Among 12 crystals that contain nickel, we look for a Debye temperature of 444.72 K, within 6.00 K, by computing one candidate at a time with PET-OMat-S in UPET.

The table below lists the mean atomic mass, which we know in advance for all candidates.

```
candidate    structure  mean atomic mass (u)
Fe7CoNi5Pt        P4mm                 67.03
In2NiCu4Ag          Pm                 81.30
MnFeNi5Ru         Pmm2                 63.16
VNiPd             Imm2                 72.02
Ti2TaNi3Ge3       Amm2                 74.52
Mn2CoNi         P4/mmm                 56.88
VNiIr2Si4       P4/mmm                 75.80
NiPdIr2Ge4          Pm                105.01
FeNi2Pd           Pmm2                 69.91
Mn2NiPt           Pmmm                 90.91
MnFe2Ni           P4mm                 56.33
Ta2NiO6           Cmmm                 57.40
```

The choice of candidates follows a trend seen in earlier results for crystals that contain nickel. In these, a higher mean atomic mass usually comes with a lower Debye temperature. Mn2NiPt comes first, with a calculated Debye temperature of 314.68 K. The value falls short of the target. We therefore choose Fe7CoNi5Pt, whose mean atomic mass is lower at 67.03 u, and obtain 446.17 K. This crystal fulfils the criterion, which concludes the search.